Tuning the maximum zone-centre phonon frequency without LO shift of GaInP2 (R3m) by pressure

At which pressure does the maximum zone-centre phonon frequency without LO shift of GaInP2 (R3m) come to 365.5 cm⁻¹, within 2.0 cm⁻¹? We answer this with calculations using GFN1-xTB in tblite 0.8.0. The settings available for the runs were 0, 1.5, 3 and 4.5 GPa, and no others.

We start at 0 GPa, which gives 343.9 cm⁻¹. Because the starting setting was already at the edge of the range, a result that is too low leaves the search with only one direction to move in. Trying 1.5 GPa next gives 354.4 cm⁻¹. From the last two runs, a linear estimate gives about 3.1 GPa. We take the nearest available setting, 3 GPa, and obtain 366.2 cm⁻¹. With this result inside the tolerance, we can stop the search.